I searched 8 crystals of space group R-3m for a Fermi velocity of 6.1 ×10⁵ m/s, with a tolerance of 0.1 ×10⁵ m/s, calculating one candidate at a time with revTPSS in VASP 6.6.1. The structures were relaxed beforehand with r2SCAN, not with the method used for these values.

These are the candidates and their mean atomic mass, which I already had.

```
candidate,mean atomic mass (u)
AuBiSe2,141.0
Nb2SiC,56.5
V2SiC,35.5
TiMo,71.9
Mo2SiC,58.0
VGaSe2,69.7
NbMoSi2,61.3
Ta2SiC,100.5
```

Earlier results for crystals of space group R-3m suggest that the Fermi velocity is mostly higher when the mean atomic mass is higher. That guided my choice. For VGaSe2, my first candidate, the Fermi velocity is 4.2 ×10⁵ m/s. To bring the value up, AuBiSe2 is chosen for its higher mean atomic mass (141.0 u). Result: 6.1 ×10⁵ m/s. So this is the crystal I was looking for.